The search covers 14 crystals that contain tungsten. Target: a mean nearest-neighbour distance of 1.924 Å, within 0.030 Å. Each candidate is calculated in turn, with RPBE in SIESTA. Below, each candidate appears with its known mean atomic mass.

| candidate | structure | mean atomic mass (u) |
|---|---|---|
| W2MoO9 | P4/mmm | 50.6 |
| WMoSi4 | C2/m | 65.4 |
| Re2WMo5 | P-4m2 | 129.5 |
| Ti3WO8 | Cmmm | 38.0 |
| TaWMo2P4 | Pmm2 | 85.1 |
| Ca2CrWO8 | I-4m2 | 37.0 |
| TiTaAl9W | Fmm2 | 54.6 |
| HfWO4 | Pnc2 | 71.1 |
| TiWO5 | Pmn2_1 | 44.5 |
| CoIrRuW | Pmmm | 134.0 |
| WSnO5 | Pmn2_1 | 54.6 |
| NiW2 | fluorite | 142.1 |
| RuW | P4/mmm | 142.5 |
| TiCuIrW | P4mm | 121.9 |

For crystals that contain tungsten, mean atomic mass and mean nearest-neighbour distance tend to rise together. Earlier results show a higher mean atomic mass mostly paired with a larger mean nearest-neighbour distance. This steers the choice. The first candidate is TiWO5. Its mean nearest-neighbour distance comes out at 1.812 Å. This undershoots. The search turns to TiTaAl9W, whose mean atomic mass is higher at 54.6 u. The result is 2.706 Å. By a linear estimate, the target lies near a mean atomic mass of 45.8 u. The next candidate is W2MoO9 (50.6 u), the closest left. It gives 1.920 Å. This is the crystal that was looked for. The search took three runs.